Finding the biaxial strain in the (100) plane that gives Ge2SnPb (Pmm2) a target mean nearest-neighbour distance

We search for the biaxial strain in the (100) plane that sets the mean nearest-neighbour distance of Ge2SnPb (Pmm2) to 2.607 Å within 0.001 Å. Each run uses PBEsol in the unnamed code. Calculations are available only at -2.4, -1.6, -0.8 and 0 %.

The initial setting is 0 %. It yields 2.616 Å. The result to date is too high. The next step follows from the fact that stretching a crystal usually moves its atoms apart. Setting -0.8 % gives 2.611 Å. A linear estimate from the last two runs points to about -1.44 %. We run the closest available setting, -1.6 %. This yields 2.607 Å. This agrees with the target within the tolerance, and the search ends.